The mean nearest-neighbour distance of TiWO4 (I-4m2) as a function of biaxial strain in the (001) plane: locating the target

For TiWO4 (I-4m2), we are looking for the biaxial strain in the (001) plane that gives a mean nearest-neighbour distance of 1.9242 Å within 0.0040 Å. Each run is an rSCAN calculation in VASP. Only -1.5, 0, +1.5 and +3 % are open to us as settings for the runs.

We started at 0 % and got 1.9533 Å.
So far the result is too high. Since stretching a crystal usually moves its atoms apart, we moved to -1.5 % next, and that gave 1.9240 Å.
We are now within the tolerance of the target, so no further runs are needed. In total the search took two runs.
An interpolation between the runs puts the setting for exactly 1.9242 Å at about -1.49 %.